Targeting a given formation energy within crystals that contain tin

To find a crystal with a formation energy of -2.34 eV/atom within 0.09 eV/atom among 16 crystals that contain tin, candidates are calculated one after another with PBE in SIESTA. Earlier calculations provide the mean nearest-neighbour distance of all candidates, as summarized below.

```
candidate    structure  mean nearest-neighbour distance (Å)
In3Ni2Cu2Sn       Pmm2                                 2.62
ZnIn2SnO6        P-6m2                                 2.07
GeSnTe2           R-3m                                 3.09
AuPd5Sn2          Amm2                                 2.84
Zn2SnO3           P3m1                                 2.05
AuPd2Sn           Ama2                                 2.80
Zn3SnO4           P3m1                                 2.05
Sc2Sn2O7         Fd-3m                                 2.12
MnCu2SnS4        I-42m                                 2.35
NiCu2AuSn2        I4mm                                 2.59
Ag5AuSn2          Pmm2                                 2.96
Ag2PdSn        Heusler                                 2.89
Hf2SnPbO6       P4/mmm                                 2.25
SrSnO3          I4/mcm                                 2.20
CuAu2Sn3          R-3c                                 2.74
Mg4SiSn3N8        P3m1                                 1.97
```

For crystals that contain tin, earlier results link a larger mean nearest-neighbour distance with a higher formation energy in most cases, which indicates where to look next.

First, GeSnTe2 is calculated, giving a formation energy of -0.20 eV/atom. With the result above the target, the search moves to a smaller mean nearest-neighbour distance and takes SrSnO3 (2.20 Å), which gives -2.29 eV/atom. This crystal is the one sought, which ends the search after two runs.